At which biaxial strain in the (0001) plane does YMoSe3 (P3m1) have a density of 5.265 g/cm³, within 0.010 g/cm³? Calculations with PBE+D3(BJ) in VASP 6.6.1 provide the answer. Runs exist for 0, +1.2, +2.4 and +3.6 % and for no other settings, so the question has to be answered on this grid.

The first run, at 0 %, gives 5.454 g/cm³. Our current result is too high. We know from physics that stretching a crystal usually lowers its density. This points to +1.2 % as the next setting, and the calculation gives 5.376 g/cm³. From a straight line through the two latest points, the target should lie near +2.9 %. The closest setting available, +2.4 %, yields 5.324 g/cm³. A straight line through the last two runs reaches the target at about +3.8 %. The nearest setting available is +3.6 %, which gives 5.261 g/cm³. The result therefore meets the target of 5.265 g/cm³ within the tolerance, and we end the search.

For reference, the runs described in this section are gathered below, listed in the order in which they were performed.

| strain (%) | density (g/cm³) |
|---|---|
| 0 | 5.454 |
| 1.2 | 5.376 |
| 2.4 | 5.324 |
| 3.6 | 5.261 |